**Finding the strain along [11-20] under uniaxial stress at which YHSe (P-6m2) reaches a target transverse strain**

At which strain along [11-20] under uniaxial stress does the transverse strain of YHSe (P-6m2) reach −0.38 %, within 0.05 %? This section answers the question with PBEsol calculations in VASP. Calculations are available only at -2.4, -1.2, +1.2 and +2.4 %.

The first run, at +2.4 %, gives −0.46 %.
It is known that a crystal that is stretched in one direction usually shrinks across it. Given a result that is too low, the search continued with −1.2 %, which gave 0.24 %.
With the target bracketed by −1.2 % and +2.4 %, the next calculation uses +1.2 %, yielding −0.23 %.
The neighbouring settings +1.2 % and +2.4 % give results on either side of −0.38 %, both outside the tolerance. No setting in the search satisfies it. The best available is +2.4 %, with −0.46 %, while a linear estimate puts the target at about +2.0 %.